Using PBE+D3(BJ) in VASP, we search for the pressure at which the density of Ga2TeSe (P-6m2) equals 5.789 g/cm³, give or take 0.020 g/cm³. Calculations are available only at 0, 1, 2, 3 and 4 GPa, so the answer has to be one of these settings.

The first run, at 0 GPa, gives 5.282 g/cm³. The value so far is too low. Since pressure raises the density, the next setting to try is 1 GPa, which gives 5.457 g/cm³. Drawing a straight line through the last two results, we expect the target near 2.9 GPa. We therefore run at 3 GPa, the closest available setting, and obtain 5.723 g/cm³. Moving in the same direction again, to 4 GPa, gives 5.834 g/cm³. So the search ends without a match. Between 3 GPa and 4 GPa the result passes through 5.789 g/cm³, but neither setting lands within the tolerance. The nearer is 4 GPa (5.834 g/cm³). Interpolating linearly, the target would be met at about 3.6 GPa.